Strain along [100] under uniaxial stress needed for a given volume per atom in Al2Cu (I4/mmm)

Al2Cu (I4/mmm): the strain along [100] under uniaxial stress that gives a volume per atom of 14.622 Å³ within 0.010 Å³ is sought. Each run uses PBE in CP2K 2026.2. The available settings are -2, -1, 0, +1 and +2 %, and no others can be run.

The first calculation, at 0 %, returns 14.694 Å³.

Current result: too high. Because stretching a crystal usually gives it more volume, -1 % is the setting to try next. The run gives 14.626 Å³. The target is met within tolerance after two runs. No further runs.